# Finding the biaxial strain in the (0001) plane at which W2MoN3 (P-6m2) attains a chosen density

Using PBE in SIESTA 5.4.2, I searched for the biaxial strain in the (0001) plane at which the calculated density of W2MoN3 (P-6m2) equals 13.28 g/cm³ to within 0.04 g/cm³. Calculations can be carried out only at the following settings: -2, -1, 0, +1 and +2 %.

The first run, at -1 %, gave 13.65 g/cm³. The value obtained so far was too high. Since stretching a crystal usually lowers its density, I chose +1 % as the next setting, which gave 13.29 g/cm³. This lies within the tolerance around the target of 13.28 g/cm³, so I ended the search after two runs.